The aim was to find the biaxial strain in the (0001) plane at which InGaZnO4 (R3m) has a volume per atom of 12.472 Å³, to within 0.010 Å³, using PBE calculations in VASP. The available runs are restricted to 0, +0.8, +1.6 and +2.4 %, and intermediate settings were not computed.

We started at 0 %, which gives 12.180 Å³. The value so far is too low, and since stretching a crystal usually gives it more volume, the next run moved to +0.8 %, which gave 12.282 Å³. By a linear estimate from the last two results the target lies near +2.29 %, so the next run was at +2.4 %, the closest available, giving 12.478 Å³. That is close enough to the target, 12.472 Å³, and the search stops here after three runs.